The aim is to identify which of 12 films with (11-20) faces has an ionisation energy of 4.818 eV, within 0.040 eV. The ionisation energy is calculated for one candidate at a time, using LDA in GPAW 26.7.0. The geometries were taken from an earlier relaxation carried out with PBEsol. Values of the band gap from earlier calculations are available for each candidate and are shown in the table below.

| candidate | crystal structure | film | band gap (eV) |
|---|---|---|---|
| MgCdTe2(11-20) | P3m1 | 6.9 Å | 2.109 |
| Pb2TeSe(11-20) | R-3m | 8.9 Å | 0.903 |
| MgZnSe2(11-20) | P3m1 | 8.2 Å | 2.308 |
| In2PN(11-20) | R3m | 3.8 Å | 1.583 |
| Al2TeC(11-20) | R3m | 5.4 Å | 0.149 |
| Al3Ga5In2N10(11-20) | – | 8 Å, In at the surface | 1.406 |
| Ga2In2Sb3P(11-20) | – | 9 Å, P at the surface | 1.047 |
| ScInTeS(11-20) | – | 7 Å, Te at the surface | 0.746 |
| In2SbAs(11-20) | R3m | 8.9 Å | 0.655 |
| TlBiTeSe(11-20) | R3m | 8.7 Å | 0.743 |
| MgBeO2(11-20) | P3m1 | 4.5 Å | 3.230 |
| AlGaInP3(11-20) | P3m1 | 4.0 Å | 1.876 |

Earlier results for films with (11-20) faces show that those with a larger band gap mostly have a higher ionisation energy. This relation is used to guide the choice of candidates. The first candidate is MgBeO2(11-20), whose ionisation energy comes out as 5.775 eV. The target has been exceeded, which calls for a smaller band gap. The next candidate is In2PN(11-20), with 1.583 eV, and the result is 5.519 eV. As the result is too high, a candidate with a smaller band gap is taken next. For TlBiTeSe(11-20) (0.743 eV), the calculation gives 4.796 eV. This is the crystal that was sought, and the search concludes here.